### Selecting from crystals that contain selenium by Debye temperature

We calculate the Debye temperature of 11 crystals that contain selenium one after another, with PBEsol in VASP, until one lands within 4.00 K of 256.03 K.

The mean atomic mass of each candidate, known beforehand, appears below.

| candidate | structure | mean atomic mass (u) |
|---|---|---|
| Mg3ZnSe4 | Cmmm | 56.77 |
| HfSe2 | Pca2_1 | 112.14 |
| Ga2Se2S | Imm2 | 65.89 |
| AlCd2AgSe4 | I-42m | 84.44 |
| Zn3Cd2Se2S3 | R3m | 67.51 |
| CaY2Te3Se | Pm | 97.09 |
| KNaSe | P4/nmm | 47.02 |
| ZnHg3Se2S2 | P3m1 | 111.15 |
| Cd2SeO | P-4m2 | 79.95 |
| Mg3CdSeS3 | P3m1 | 45.06 |
| In2Se3 | Imm2 | 93.31 |

For crystals that contain selenium, earlier results link a higher mean atomic mass to a lower Debye temperature in most cases. The search uses this to pick candidates.

The candidate In2Se3 goes first and gives 170.33 K.

The result falls short of the target. We move to a lower mean atomic mass and pick Mg3ZnSe4 (56.77 u), which gives 350.42 K.

A straight line through the last two results puts the target at a mean atomic mass of about 75.92 u. Of the remaining candidates, Cd2SeO comes closest (79.95 u) and gives 179.74 K.

By a straight line through the last two results, the target lies near a mean atomic mass of 69.59 u. Closest among those left is Zn3Cd2Se2S3 with 67.51 u, and it gives 254.74 K.

This crystal is the one the search looks for, and the search ends after four runs.